The density of LiLuRhSb (F-43m) as a function of share of Li replaced by Na

Calculations with PBEsol in the unnamed code are used to answer one question: at which share of Li replaced by Na does LiLuRhSb (F-43m) reach a density of 9.45 g/cm³, within 0.02 g/cm³? Not every setting can be computed. The runs are limited to 0, 33.3, 66.7 and 100 %.

We start at 33.3 %. The result is 9.75 g/cm³. Too high. Since one run gives no direction, the next run is at 0 %, and it yields 9.91 g/cm³. A linear estimate from the last two runs puts the target at about 96 %. The closest setting we can use is 100 %, and it gives 9.45 g/cm³. The result lies within the tolerance, so no further runs are needed.